At what biaxial strain in the (0001) plane does the volume per atom of Cr4Mo4CN7 (P3m1) reach 9.48 Å³, to within 0.02 Å³? We answer this with calculations using PET-MAD-S 1.6 in UPET 0.3.1. The set of available settings is limited to 0, +0.8, +1.6 and +2.4 %.

The first run, at 0 %, gives 9.12 Å³. At this stage the value is too low. We know that stretching a crystal usually gives it more volume, so we move to +0.8 % and obtain 9.24 Å³. A linear estimate from the last two runs puts the target at about +2.40 %. The nearest setting we can use is +2.4 %, giving 9.47 Å³. This result is close enough to the target, so no further runs are needed.